Selection of crystals of space group F-43m with a given band gap

This section looks for a band gap of 1.032 eV, to within 0.200 eV, among 12 crystals of space group F-43m. The band gap of each candidate is computed separately with mBJ in VASP 6.6.1. The crystal structures were relaxed beforehand with PBE.

Each candidate's mean atomic mass is known beforehand and is given here.

| candidate | mean atomic mass (u) |
|---|---|
| K2MgPbO4 | 47 |
| ZnAl4CdO8 | 30 |
| MgZnAl4O8 | 23 |
| Al5AgS8 | 36 |
| BaTiSnPbO6 | 61 |
| RbClO4 | 31 |
| K2MgSnO4 | 36 |
| SiGeO4 | 27 |
| SrTiSnPbO6 | 56 |
| K2ZrZnO4 | 37 |
| SiCO4 | 17 |
| Al5AgSe8 | 62 |

Among crystals of space group F-43m, a higher mean atomic mass has mostly gone with a smaller band gap in earlier results, and the search uses this as a guide.

The search begins with BaTiSnPbO6. Its band gap is 3.161 eV. This is too high, so a crystal with a higher mean atomic mass is next: Al5AgSe8, with a mean atomic mass of 62 u. It gives 1.000 eV. The crystal matches the target value 1.032 eV within the tolerance, which ends the search.